We want to find the thickness of a film with (110) faces at which Li2O (antifluorite) has a mean nearest-neighbour distance of 1.967 Å, within 0.001 Å. To find it, we use calculations with PBE, carried out in VASP. Calculations are available only at the following settings: 4.9, 8.2, 11.5 and 14.7 Å.

The search begins at 4.9 Å, where the result is 1.948 Å. Since the first run already sat at one end of the range of settings and its value was too low, the remaining candidates all lie on one side of it. Of these, 8.2 Å comes next, and it gives 1.956 Å. The last step went the right way but not far enough, so the next run is at 11.5 Å, further on. It gives 1.967 Å. The result lies within the tolerance, so no further runs are needed.